## Finding the biaxial strain in the (100) plane that gives Lu2AsPO8 (I-4m2) its desired minimum direct gap

The aim here is to find the biaxial strain in the (100) plane at which Lu2AsPO8 (I-4m2) attains a minimum direct gap of 4.05 eV, to within 0.02 eV. The answer comes from calculations with PBE, run in CP2K. The geometries were not optimised in these calculations but taken from an earlier relaxation with PBEsol. Within this study, a crystal can be computed at -1.6, -0.8, 0, +0.8 and +1.6 % only.

An initial run is made at 0 %, and it gives 4.24 eV. Too high, then, though one run cannot tell which way to adjust. A second run at +0.8 % produces 4.14 eV. A linear estimate from the two most recent results points to roughly +1.52 %. The closest setting that can be used is +1.6 %, and it yields 4.04 eV. The value is acceptably close to 4.05 eV, and no further runs are required.

All runs mentioned in the preceding account appear in the table below, listed in the order in which they were performed.

```
strain (%)	minimum direct gap (eV)
0	4.24
0.8	4.14
1.6	4.04
```